For SiO2 (P3_121), the question is which biaxial strain in the (0001) plane yields a density of 2.479 g/cm³ within 0.005 g/cm³. Calculations with PET-OMAD-S, carried out in UPET 0.3.1, provide the answer. Calculations are available only at the following settings: 0, +0.75, +1.5 and +2.25 %.

The search opens with a run at 0 %, which gives 2.580 g/cm³. The current value is too high, and the physics offers a clear guide here: stretching a crystal usually lowers its density. Following this, the search turns to +1.5 %, where the value is 2.514 g/cm³. Fitting a straight line to the last two results gives an estimate of about +2.30 %. The nearest available choice is +2.25 %, where the calculation returns 2.481 g/cm³. The value falls within the tolerance, and the search stops here, having used three runs.